The aim is to find which of 15 films that contain oxygen has an ionisation energy of 8.4 eV to within 0.2 eV. Candidates are taken one at a time and calculated with HSEsol in VASP. Before these calculations, the structures were relaxed with a different method, PBE.

From earlier calculations, the band gap of each candidate is already known. The values are listed below.

| candidate | crystal structure | film | band gap (eV) |
|---|---|---|---|
| Mg3SeO2(11-20) | P-3m1 | 9.9 Å | 0.6 |
| SnO2(110) | – | 7 Å, Sn at the surface | 2.9 |
| ZrTiO4(100) | I-4m2 | 7.8 Å | 4.4 |
| NaLaO2(110) | I4_1/amd | 5.1 Å | 2.3 |
| ZrO2(100) | P4_2/nmc | 9.1 Å | 4.3 |
| NaCuO2(010) | C2/m | 8.3 Å | 1.4 |
| InCuO2(11-20) | P6_3/mmc | 8.4 Å | 1.4 |
| YAlO3(11-20) | R-3c | 10.6 Å | 5.5 |
| Ge6As2N4O3(110) | – | 9 Å, As at the surface | 0.9 |
| Al2O3(10-11) | R-3c | 4.0 Å | 5.0 |
| BaMgAg2O4(001) | – | 9 Å, Mg at the surface | 1.9 |
| MgHf2O5(010) | Cmcm | 10.3 Å | 5.1 |
| TiSiO4(100) | Pmn2_1 | 8.5 Å | 3.7 |
| YScO3(11-20) | P3m1 | 7.1 Å | 4.2 |
| MgAlGaO4(11-20) | R3m | 6.3 Å | 4.0 |

Earlier results for films that contain oxygen show that those with a larger band gap mostly also have a higher ionisation energy. We used this to guide the choice of candidates. For InCuO2(11-20), the first candidate, the calculated ionisation energy is 5.5 eV. To bring the value up, we take ZrTiO4(100), which has a larger band gap (4.4 eV). This gives 7.9 eV. The next candidate is chosen with a straight line through the last two results, which meets the target at a band gap of about 5.0 eV. This is closest to Al2O3(10-11) (5.0 eV), which gives 8.4 eV. This crystal therefore meets the requirement, which completes the search after three runs.